Which thickness of a film with (100) faces brings the mean nearest-neighbour distance of ZrTiN2 (Pmmn) to 2.10 Å, within 0.01 Å? Calculations with PBE, done in VASP, settle this. The choice of setting is limited to 4.6, 6.2, 7.7 and 9.3 Å.

The search starts at 7.7 Å. The result is 2.07 Å. The value is too low. One run does not show the direction. A second run at 4.6 Å gives 2.02 Å. The step made things worse. At 9.3 Å, on the other side, the run gives 2.09 Å. This is close enough. The search stops.